**NbO2 (Cm): adjusting share of O replaced by S to reach a set lattice parameter c**

The lattice parameter c of NbO2 (Cm) should come to 6.0014 Å, within 0.0600 Å. The share of O replaced by S that achieves this is sought with r2SCAN+D3(BJ) in the unnamed plane-wave code. At 0, 25, 50, 75 and 100 % a run is possible, and at no other setting.

At 0 %, the first result is 5.1493 Å.

Run one took an extreme setting and fell short. Settings on one side are all that is left. Trying 50 % gives 5.9629 Å.

Here the search ends, since the result is within the tolerance.